The surface energy of films with (10-10) faces and a search for a chosen value

Suppose we want a crystal with a surface energy of 0.432 J/m², give or take 0.100 J/m², among 15 films with (10-10) faces. We calculate the surface energy of the candidates one by one with PBEsol, using GPAW. The table below lists the mean nearest-neighbour distance for each candidate, taken from earlier calculations.

| candidate | crystal structure | film | mean nearest-neighbour distance (Å) |
|---|---|---|---|
| NaS(10-10) | P-62m | 17.5 Å | 2.47 |
| CoCu(10-10) | NiAs type | 4.3 Å | 2.37 |
| Zn(10-10) | hcp | 6.8 Å | 2.59 |
| InCuO2(10-10) | R-3m | 3.8 Å | 1.91 |
| AlCo(10-10) | R-3m | 5.4 Å | 2.38 |
| YGaPt(10-10) | P-62m | 12.6 Å | 2.71 |
| CuRu(10-10) | R-3m | 6.0 Å | 2.52 |
| CoTe(10-10) | NiAs type | 13.3 Å | 2.52 |
| Rb2LiRhCl6(10-10) | P-3m1 | 6.0 Å | 2.54 |
| Hf2TiN3(10-10) | P-3m1 | 10.8 Å | 2.10 |
| Na3P(10-10) | P6_3/mmc | 8.5 Å | 2.69 |
| TaNb2N3(10-10) | R32 | 7.3 Å | 2.13 |
| Sn2PbSe2S(10-10) | P-3m1 | 14.5 Å | 2.78 |
| Co2Cu(10-10) | P-3m1 | 4.3 Å | 2.33 |
| CdSe(10-10) | wurtzite | 18.7 Å | 2.60 |

Among films with (10-10) faces, earlier results show that the surface energy is mostly lower when the mean nearest-neighbour distance is larger. This guided which candidate we tried.

We start with AlCo(10-10). Its surface energy is 1.956 J/m². Since we are above the target, we look for a larger mean nearest-neighbour distance. For YGaPt(10-10) it is 2.71 Å, and the result is 1.653 J/m². The result is above the target. Following the rule of thumb, we turn to a larger mean nearest-neighbour distance and try Sn2PbSe2S(10-10) (2.78 Å), which gives 0.407 J/m². This crystal is therefore the one we set out to find, with 0.432 J/m² as the target, and no further candidates needed checking.